## What pressure brings the density of H2C9S2N2Cl2 (P-1) to a target value

At what pressure does H2C9S2N2Cl2 (P-1) get a density of 2.06 g/cm³, within 0.01 g/cm³? Calculations with HSE06+D3 in VASP answer that. Runs were only possible at 0, 0.5, 1, 1.5 and 2 GPa, so the answer is limited to those points.

I began at 0 GPa and got 1.88 g/cm³.

Here the physics helps: pressure raises the density. With the current value too low, the search moves to 0.5 GPa, giving 1.96 g/cm³.

A straight line through the last two runs reaches the target at about 1.12 GPa. The nearest available setting is 1 GPa, which gives 2.02 g/cm³.

From a linear estimate through the last two runs, the target should be near 1.33 GPa. The closest available setting, 1.5 GPa, gives 2.08 g/cm³.

Since 1 GPa and 1.5 GPa are adjacent settings and their results straddle 2.06 g/cm³ without either landing within tolerance, there is nothing more to try. The nearest is 1.5 GPa, giving 2.08 g/cm³. Drawing a straight line between the two gives about 1.33 GPa.